At which biaxial strain in the (001) plane does the mean nearest-neighbour distance of AlN (zinc blende) reach 1.906 Å, within 0.001 Å? Calculations with PBE in CP2K can answer this. Runs were possible at a fixed set of settings only. These were -1.6, -0.8, 0, +0.8 and +1.6 %.

The search begins at 0 %, with a result of 1.901 Å. The search tries +1.6 % next and gets 1.911 Å. The reason for this choice is simple. The value was too low, and stretching a crystal usually moves its atoms apart. Draw a straight line through the last two points. It reaches the target near +0.80 %. At +0.8 %, the nearest option, the result is 1.906 Å. That meets the target of 1.906 Å, so the search is over.